**A search over crystals of four elements for a target formation energy**

Among 13 crystals of four elements, which one has a formation energy close to -1.418 eV/atom? We accept anything within 0.060 eV/atom. Each run is an r2SCAN calculation in VASP 6.6.1. From earlier calculations, we already know the mean nearest-neighbour distance of each candidate. Here they are.

```
candidate    structure  mean nearest-neighbour distance (Å)
Sc2AlInO6           R3                               1.9775
AlGa2In3P6          Cm                               2.4087
K2AuSbCl6        Fm-3m                               2.8573
Ti4Co3IrSb4      P-43m                               2.5555
PdPt2IrSi4          Pm                               2.4103
SrBiAsS6          P312                               2.4697
InCuSnBi          P3m1                               2.7762
GeSnSb4Se8        P2/m                               2.6365
CdCu2GeTe4          P1                               2.5934
Pb3TeSeS          P3m1                               3.0751
Ta2W2CN3          Imm2                               2.1964
Sc3Al3Ga2N8         Pm                               1.9336
Ga3In3AsP5        P3m1                               2.4249
```

Earlier results give us a hint for crystals of four elements. Those with a larger mean nearest-neighbour distance mostly have a higher formation energy as well. We let this guide the choice.

First up is PdPt2IrSi4, which gives -0.696 eV/atom. That is too high. So we want a crystal whose mean nearest-neighbour distance is smaller. We take Ta2W2CN3, with a mean nearest-neighbour distance of 2.1964 Å. It gives -0.748 eV/atom. The value is above the target. Next comes a crystal with a smaller mean nearest-neighbour distance: Sc3Al3Ga2N8, at 1.9336 Å. Its result is -1.452 eV/atom. That is close enough to the target. This crystal is the one, and it took three runs to find.